This search went through 14 crystals of space group R-3m that contain silver to find one with a longitudinal speed of sound of 4.744 km/s, within 0.080 km/s, with the longitudinal speed of sound obtained for each candidate in turn from PET-OMat-S calculations in UPET 0.3.1. Before the search, the mean atomic mass of every candidate was already known. The values are listed here.

```
candidate	mean atomic mass (u)
VAgTe2	103.5
AgPt	151.5
Nb2Cu3Ag	80.7
Ag2PSe	81.4
AlCoAg2	75.4
BaAlAg2	95.0
La2Ag17	111.1
NiAgRu2	92.2
Ni4CuAgSn2	80.5
Al2Cu5Ag	59.9
Rb3Ag3As2	91.2
Co2Cu2Ag	70.6
NiAg	83.3
Al2Cu2Ag	57.8
```

For crystals of space group R-3m that contain silver, earlier results had shown that the mean atomic mass and the longitudinal speed of sound mostly moved in opposite directions, with a higher mean atomic mass giving a lower longitudinal speed of sound. We relied on this when choosing.

The first candidate was AlCoAg2, whose longitudinal speed of sound came out at 4.377 km/s.

With the result too low, we chose Co2Cu2Ag, whose mean atomic mass of 70.6 u was lower. Its calculation gave 4.772 km/s.

This crystal met the requirement, and no further candidates were checked.